Among 12 crystals of space group C222 I want to find one with a formation energy of -0.183 eV/atom, within 0.030 eV/atom. The formation energy is computed with PET-OMat-S in UPET for one candidate after another. From earlier calculations I already know the mean nearest-neighbour distance of each candidate:

| candidate | mean nearest-neighbour distance (Å) |
|---|---|
| Ti2NbAl6 | 2.7215 |
| Cr2MoSn6 | 2.9155 |
| Ti3TaSi8 | 2.5420 |
| Zr2Ni2IrRuSi4 | 2.4520 |
| TiTaV2Si8 | 2.5076 |
| Nb3Si4As2 | 2.5934 |
| CdAuSn8 | 2.9388 |
| Ta3Si4Ge2 | 2.5906 |
| Al6AsP5 | 2.3931 |
| Al6BiSbAs4 | 2.5424 |
| Hf2CoNi3Si4 | 2.3774 |
| In8AuSb | 2.9276 |

For crystals of space group C222, I know from earlier results that the formation energy mostly rises with the mean nearest-neighbour distance. Where I need a higher formation energy, I pick a candidate whose mean nearest-neighbour distance is larger.

Starting with Ti3TaSi8, I get -0.537 eV/atom. Too low, then. I move to Ti2NbAl6, whose mean nearest-neighbour distance is larger at 2.7215 Å, and get -0.165 eV/atom. This is close enough to the target of -0.183 eV/atom, so I stop here with this crystal after two runs.